The target is a phonon-limited electron mobility at 300 K across the stress of 409.03 cm²/(V s) for CdS (zinc blende), within 1.00 cm²/(V s), and the variable to adjust is the strain along [110] under uniaxial stress. Each run was a calculation with r2SCAN in VASP. Mobilities combine HSE06 bands (VASP) with GGA electron–phonon couplings (Quantum ESPRESSO). In practice, runs were possible at the following settings and no others: -2, -1, 0, +1 and +2 %.

A first run was made at 0 %, and the result is 416.57 cm²/(V s). The value is above the target, but with only one result the direction is unclear, so I tried +2 % next, which gives 402.19 cm²/(V s). A linear estimate based on the last two runs gives about +1.0 %. The nearest available setting is +1 %, and there the result is 408.63 cm²/(V s). The result is within the tolerance of the target, so the search finished after three runs.